### Determination of the biaxial strain in the (001) plane at which GeSnO4 (Cmmm) attains a specified minimum direct gap

Calculations with PBE0@PBE in GPAW 26.7.0 are used to establish the biaxial strain in the (001) plane that gives GeSnO4 (Cmmm) a minimum direct gap of 3.370 eV, to within 0.009 eV. Prior to these calculations, all structures were relaxed using PBEsol. Runs are limited to the following settings: -0.5, 0, +0.5 and +1 %.

The search is begun at +0.5 %, where 3.432 eV is found. Too high a value is obtained, and with one run alone the direction cannot be judged. A second run at +1 % gives 3.376 eV. The target of 3.370 eV is thus reached within the tolerance, and the search ends here.